## Setting the volume per atom of TiS2 (CdI2 type) by varying the biaxial strain in the (0001) plane

The volume per atom of TiS2 (CdI2 type) depends on the biaxial strain in the (0001) plane. Runs with LDA in CP2K 2026.2 are used to find where it comes to 17.9 Å³, within 0.1 Å³. Runs can only be done at -2.4, -1.2, 0, +1.2 and +2.4 %. Nothing in between is available.

The search begins at 0 %, with a result of 17.3 Å³. So far the result is too low. It is known that stretching a crystal usually gives it more volume. This points to +2.4 % as the next setting, and it gives 17.9 Å³. This meets the tolerance, which ends the search after two runs.